**Screening crystals of space group P3m1 by minimum optical phonon frequency**

The goal is a minimum optical phonon frequency of 123.44 cm⁻¹, within 5.00 cm⁻¹. There are 11 crystals of space group P3m1 to choose from, and each is calculated with PBE in CP2K only when needed. Before starting, look at the bulk modulus of the candidates, which earlier calculations provide:

```
candidate,bulk modulus (GPa)
Hg4TeSeS2,41.9
GaAlP2,78.5
ZnCdHgTe3,38.0
AlGaPN,108.7
CaLiGaAs2,43.7
ScAlInN3,195.3
HgGeAsN,65.3
Al2PN,109.1
Cd4TeSeS2,44.2
Al2GaSbP2,63.6
HgSnAsN,53.6
```

The choice is guided by earlier results for crystals of space group P3m1, where a higher minimum optical phonon frequency is mostly found together with a higher bulk modulus.

First, CaLiGaAs2 is calculated, giving 92.21 cm⁻¹. Since the result is too low, we pick a crystal with a higher bulk modulus, namely GaAlP2 (78.5 GPa), and get 125.88 cm⁻¹. The search among the candidates therefore ends with this crystal, whose result lies within the tolerance.